Aim of this experiment: find the biaxial strain in the (001) plane that brings the density of Y2C3N6 (C2/m) to 3.92 g/cm³ (tolerance 0.01 g/cm³). Method: LDA, as implemented in CP2K 2026.2. For this question, only the settings -4.5, -3, -1.5 and 0 % are open to us in the runs.

We start at 0 % and obtain 3.73 g/cm³. Known from physics: stretching a crystal usually lowers its density. With the current value too low, the search moves to -1.5 % and obtains 3.82 g/cm³. The last two runs, joined by a straight line, point to roughly -3.2 %. At -3 %, the nearest setting available, the result is 3.92 g/cm³. Since this value is within the tolerance, we stop here, after three runs.